## Which of the crystals that contain titanium has the desired elastic constant C11?

We search among 10 crystals that contain titanium for one whose elastic constant C11 equals 480.68 GPa to within 10.00 GPa. Each candidate is calculated in turn, using PET-OMat-S in UPET. Earlier calculations give the volume per atom of each candidate, and these values are listed in the table below.

\begin{tabular}{lr}
\hline
candidate & volume per atom (Å³) \\
\hline
TiNbCo4 (R-3m) & 12.446 \\
HfTi5Ge4 (P4/m) & 16.680 \\
TiAl2Co2 (I4/mmm) & 13.421 \\
SmTi2AlN (P4/mmm) & 17.214 \\
TiNbAl2Ru4 (R-3m) & 14.500 \\
Ti2NbN3 (I4/mmm) & 10.152 \\
Ti2Ta2VN5 (P-6m2) & 10.065 \\
Hf4Ti2SiGeO16 (P-4m2) & 11.871 \\
Ti3P2S3 (P-62m) & 16.985 \\
TiAl3Ni3Mo (R3m) & 13.434 \\
\hline
\end{tabular}

For crystals that contain titanium, earlier results suggest that the volume per atom and the elastic constant C11 tend to move in opposite directions: a larger volume per atom mostly comes with a lower elastic constant C11. This guides the choice of candidates.

Taking TiNbAl2Ru4 first, we obtain 341.78 GPa.

Because the last value is too low, the next candidate should have a smaller volume per atom. Hf4Ti2SiGeO16, at 11.871 Å³, is chosen and yields 352.15 GPa.

That result is too low, so a crystal with a smaller volume per atom comes next: Ti2Ta2VN5, whose volume per atom is 10.065 Å³. It gives 563.98 GPa.

From the last two points, a straight line reaches the target at a volume per atom of about 10.775 Å³. We therefore calculate Ti2NbN3, whose volume per atom of 10.152 Å³ is closest, and obtain 446.04 GPa.

The results gathered so far, read alongside the rule that steered the search, point to a volume per atom somewhere between 10.065 Å³ and 10.152 Å³ for the crystal we are looking for. None of the remaining candidates lies in that range, so the search stops here. Of all the crystals computed, Ti2NbN3 came nearest, at 446.04 GPa.